Using PBE in SIESTA 5.4.2, we search for the biaxial strain in the (010) plane at which the mean nearest-neighbour distance of SnSiO4 (Cmmm) lies within 0.0010 Å of 1.8797 Å. We are restricted to the settings 0, +0.5, +1 and +1.5 %, and no other runs can be performed.

At 0 %, the starting point, the result is 1.8639 Å. So far the value is too low. Since stretching a crystal usually moves its atoms apart, the next setting should lie on the side that corrects this, and we therefore try +1 %, which gives 1.8800 Å.

This falls within the tolerance, and with it the search ends after two runs in all. Interpolation between the calculated points puts the setting for exactly 1.8797 Å at roughly +0.981 %.